Among 11 crystals that contain strontium, a crystal with a Young's modulus within 6.00 GPa of 37.74 GPa is sought. Each candidate is calculated in turn with SevenNet-l3i5, using SevenNet.

Values of the formation energy for all candidates were available from earlier calculations and are collected below.

| candidate | structure | formation energy (eV/atom) |
|---|---|---|
| Sr2SnPbO6 | P4/mmm | −1.88 |
| Sr4InAuN2 | Amm2 | −0.58 |
| SrMgGe | half-Heusler | −0.44 |
| Sr2TiPbO6 | P4/mmm | −2.34 |
| Sr2HfMoN4 | C2/m | −0.96 |
| SrCa2N2 | P-3m1 | −0.69 |
| Sr3Ca5 | I4/mmm | 0.02 |
| SrZrAl2O6 | P4/mmm | −2.90 |
| SrRu2PbO6 | Imm2 | −1.35 |
| Sr2ZrTiO6 | Amm2 | −3.16 |
| SrLi2TaNbO7 | P4/mmm | −2.71 |

For crystals that contain strontium, earlier results indicate that the Young's modulus is mostly lower where the formation energy is higher. The choice of candidates follows this.

Starting with Sr2HfMoN4, the result is 199.01 GPa.

Above the target, the search moves to a higher formation energy and takes Sr3Ca5 (0.02 eV/atom). This gives 16.35 GPa.

Joining the last two results by a straight line gives about −0.09 eV/atom as the formation energy for the target. SrMgGe, with −0.44 eV/atom, is nearest among those left and gives 38.84 GPa.

This crystal meets the target of 37.74 GPa within the tolerance, and the search stops.